Thickness of a film with (100) faces as a handle on the minimum direct gap of ZnGeN2 (Pna2_1)

At which thickness of a film with (100) faces does the minimum direct gap of ZnGeN2 (Pna2_1) reach 1.24 eV, to within 0.03 eV? We answer this with PBEsol calculations in Quantum ESPRESSO. The set of possible settings is limited to 5.5, 8.2, 10.9 and 13.6 Å.

The search begins with a run at 5.5 Å, which gives 1.66 eV. Since the first run already used a setting at the edge of the range and gave too high a value, only one direction is left. The run with 8.2 Å gives 1.24 eV. This result is close enough to 1.24 eV, so we stop here.